At which biaxial strain in the (001) plane does the mean nearest-neighbour distance of MgAuSb (half-Heusler) come to 2.8322 Å, within 0.0010 Å? Calculations with PBEsol in SIESTA answer this. Runs are available only at the following settings: -2, -1, 0, +1 and +2 %.

A first run at 0 % yields 2.8162 Å. At this point the value is too low. We know that stretching a crystal usually moves its atoms apart. Following that, the next choice is +2 %, and the result is 2.8318 Å. That is within the tolerance of the target, so the search ends after two runs in total.